Searching crystals that contain fluorine for a target longitudinal speed of sound

Here we go through 14 crystals that contain fluorine, calculating the longitudinal speed of sound of one at a time with PBEsol in GPAW 26.7.0, until one reaches 6.40 km/s within 0.10 km/s. Each candidate's mean atomic mass is available in advance, as listed below.

\begin{tabular}{lrr}
\hline
candidate & structure & mean atomic mass (u) \\
\hline
CsNaGeF6 & F-43m & 38.06 \\
CaHgF4 & P4/mmm & 52.78 \\
KCdF3 & cubic perovskite & 41.70 \\
CoF2 & rutile & 32.31 \\
MgZnHF3 & Cmcm & 24.61 \\
GaF3 & R-3c & 31.68 \\
CsKSiF6 & F-43m & 34.90 \\
BaTiF6 & R-3m & 37.40 \\
MgNiF4 & Cmmm & 26.50 \\
H4NF & P6\_3mc & 6.17 \\
Cs2SnF6 & Fm-3m & 55.39 \\
AlF3 & R-3c & 20.99 \\
Rb2MnF6 & Fm-3m & 37.76 \\
AlF3 & ReO3 type & 20.99 \\
\hline
\end{tabular}

For crystals that contain fluorine, earlier results suggest that as the mean atomic mass rises, the longitudinal speed of sound tends to fall. That helps in choosing which candidate to try.

1. The first candidate is CsNaGeF6, and its longitudinal speed of sound comes out as 3.40 km/s.
2. This is too low, so we go to a crystal with a lower mean atomic mass: AlF3 (R-3c), whose mean atomic mass is 20.99 u. It gives 6.16 km/s.
3. The result is below the target. Next is H4NF, with a lower mean atomic mass of 6.17 u, which gives 6.45 km/s.

This is the crystal we were after, which ends the search after three runs.